Calculations with PBEsol in GPAW are used to find out which biaxial strain in the (0001) plane brings the density of Ru4SiGe3 (R3) to 9.92 g/cm³, to within 0.02 g/cm³. Calculations can only be carried out at the following settings: -2.25, -1.5, -0.75 and 0 %.

Starting at 0 %, the calculated value is 9.78 g/cm³.
At this stage the value is too low. Since stretching a crystal usually lowers its density, the search moved to -0.75 %, and the calculation there gave 9.88 g/cm³.
Since the last step was in the right direction but too small, the next run is made at -1.5 %. The value there is 9.98 g/cm³.
In the end, no setting meets the tolerance. The target of 9.92 g/cm³ is bracketed by the neighbouring settings -1.5 % and -0.75 %, of which -0.75 % is closer, giving 9.88 g/cm³. If the result changes linearly between them, the target would be reached at about -1.05 %.